For SrHfAl2O6 (R32), the pressure was sought at which the lattice parameter c equalled 12.73 Å to within 0.01 Å. The runs used PBEsol in the unnamed plane-wave code. Calculations could be carried out only at 0, 1.5, 3 and 4.5 GPa.

A first calculation was made at 3 GPa. The result was 12.64 Å. Because pressure usually shortens the lattice parameters, a result that was too low indicated which side to search next. The workflow ran 0 GPa and obtained 12.73 Å. This value was accepted as within the tolerance, which ended the search.